### Which strain along [010] under uniaxial stress puts the uniaxial stress of Al4Ni3 (C2/m) where we want it

To find the strain along [010] under uniaxial stress that brings the uniaxial stress of Al4Ni3 (C2/m) to -0.71 GPa (within 0.08 GPa), I ran a series of SevenNet-l3i5 calculations with SevenNet. For this one, runs can be done at -1, -0.5, +0.5 and +1 % and nowhere in between.

At -0.5 % the result is -0.37 GPa. At this point the result is too high. The physics helps here: more stretching needs more tensile stress. So -1 % is the sensible next step, and it returns -0.72 GPa. That meets the target within the tolerance, and the search ends here. An interpolation between the runs puts exactly -0.71 GPa near -0.986 %.